To find the biaxial strain in the (10-10) plane at which the density of states near the Fermi level of Mn3PtN (R-3m) comes to 1.22 states/eV per atom (within 0.01 states/eV per atom), I ran LDA calculations in SIESTA 5.4.2. All calculations start from structures already relaxed with PBEsol. As for the grid, it covers 0, +1, +2 and +3 % and nothing in between, since no other settings could be run.

A first run at 0 % yields 1.29 states/eV per atom.

With the first run at the end of the range already too high, the search could only move one way. Running +1 % gave 1.28 states/eV per atom.

Right direction, not far enough. Going further to +2 % gives 1.22 states/eV per atom.

With that, the target is met within tolerance and no further runs are needed.